Locating the biaxial strain in the (10-10) plane at which Ti (hcp) attains a required volume per atom

We sought the biaxial strain in the (10-10) plane at which the volume per atom of Ti (hcp) reaches 17.65 Å³, within 0.05 Å³, using r2SCAN calculations in the unnamed plane-wave code. Runs are available at -2.4, -1.2, 0, +1.2 and +2.4 % and at no other settings.

The initial setting of +2.4 % results in 17.79 Å³. The value obtained so far is too high. Since stretching a crystal usually gives it more volume, the next run was made at 0 %, which gives 17.30 Å³. A linear estimate based on the last two points places the target near +1.7 %. We therefore ran at +1.2 %, the closest setting available, and obtained 17.54 Å³. Neither +1.2 % nor +2.4 %, which are neighbours among the available settings, gives a result within the tolerance, although the target of 17.65 Å³ lies between the two. The closer is +1.2 %, at 17.54 Å³. A straight-line estimate between the two results places the target at approximately +1.7 %.